Here the question is which of 12 crystals of space group I4/mmm reaches a Young's modulus of 65 GPa within 8 GPa, answered by calculating one candidate at a time with MACE-MPA-0 in MACE 0.3.16.

Each candidate's volume per atom has been obtained in earlier calculations. The values are summarised in the following table.

```
candidate,volume per atom (Å³)
Zn2Ni5Cu,11.60
Ba4ZrHfTi2O12,14.16
NiRu2,13.13
HfTa2O6,10.59
Mg2ZnCdO4,10.94
Al3Fe4,12.65
Ag4Hg4Pd,19.65
Sr3Ru2Br2O5,17.68
Ta2NbCo2Cu,14.46
BaMg4,32.06
Ni3Pt5Si8Ge8,16.58
CrN,8.65
```

The choice of candidates was guided by earlier results for crystals of space group I4/mmm, in which those with a larger volume per atom mostly show a lower Young's modulus.

To begin, NiRu2 is taken, giving a Young's modulus of 335 GPa.

As the value is above the target, BaMg4 is chosen next for its larger volume per atom of 32.06 Å³, and it gives 19 GPa.

Below target. Next is Ag4Hg4Pd, chosen for its smaller volume per atom (19.65 Å³), with the result 35 GPa.

Since the value is below the target, the next choice is Sr3Ru2Br2O5, whose volume per atom is smaller at 17.68 Å³. The result is 65 GPa.

Because this result lies within the tolerance, this crystal is the one sought, identified after four runs.